At which pressure does the density of CrSi2 (P6_222) reach 5.204 g/cm³, within 0.005 g/cm³? Calculations with r2SCAN in VASP 6.6.1 are used to find out. The available settings are limited to 0, 1.5, 3 and 4.5 GPa.

At 3 GPa, the first result is 5.236 g/cm³.

1.5 GPa comes next, because the value is too high and pressure raises the density. This run gives 5.202 g/cm³.

With 5.202 g/cm³ at 1.5 GPa, the target of 5.204 g/cm³ is met, after two runs.